**Screening crystals of space group P4/nmm for a target maximum zone-centre phonon frequency without LO shift**

Among 12 crystals of space group P4/nmm, one with a maximum zone-centre phonon frequency without LO shift of 273.1 cm⁻¹ ± 10.0 cm⁻¹ is sought. Each candidate is calculated in turn, using r2SCAN in VASP. For each candidate, the bulk modulus is already available from earlier calculations. Values are listed below.

| candidate | bulk modulus (GPa) |
|---|---|
| NbSiP | 174.68 |
| NbSiAs | 160.16 |
| KMgBi | 22.25 |
| ThSbS | 89.04 |
| KCdBi | 22.05 |
| ZrAg | 115.19 |
| Mg2Ge | 55.70 |
| NbSiBi | 119.23 |
| HfSiSe | 110.95 |
| SrMgSi | 45.62 |
| ThSbSe | 84.02 |
| ThSbTe | 73.06 |

Among crystals of space group P4/nmm, a higher bulk modulus mostly goes with a higher maximum zone-centre phonon frequency without LO shift, according to earlier results. The search uses this. Candidate 1, ZrAg: maximum zone-centre phonon frequency without LO shift 211.8 cm⁻¹. Below target. NbSiAs, whose bulk modulus is higher at 160.16 GPa, gives 413.2 cm⁻¹. A straight line through the last two results puts the target at a bulk modulus of about 128.88 GPa. Nearest among those left: NbSiBi (119.23 GPa), giving 365.8 cm⁻¹. No remaining candidate has a bulk modulus between 115.19 GPa and 119.23 GPa, the range implied by the results so far and by the search rule. The search therefore ends without a match. Closest value: 211.8 cm⁻¹, for ZrAg.